**Crystals that contain zinc with a desired mean nearest-neighbour distance**

The target is a mean nearest-neighbour distance of 2.7570 Å within 0.0200 Å. Candidates are 10 crystals that contain zinc, calculated successively with PBE in VASP. Each candidate's mean atomic mass is available beforehand:

```
candidate           mean atomic mass (u)
ZnSeO4 (P2/c)                      34.72
MgZnCl4 (I4_1/amd)                 38.58
Zn2GeP2Br2 (C2)                    60.74
ZnAl2Ni (P2_1/m)                   44.51
Zn3Sn (I4/mmm)                     78.71
MgZn5Se6 (Cm)                      68.75
ZnCdTe2 (I-42d)                   108.25
ZnAg (P4/mmm)                      86.62
Na3YZnSe4 (P-43m)                  59.90
ZnGa2Se4 (I-42m)                   74.39
```

Earlier results show that crystals that contain zinc with a higher mean atomic mass mostly have a larger mean nearest-neighbour distance. The selection follows this trend.

First, ZnGa2Se4 is calculated: 2.4669 Å. To raise the result, the next candidate has a higher mean atomic mass: ZnAg at 86.62 u, yielding 2.7584 Å. With this result, the crystal matching 2.7570 Å is found.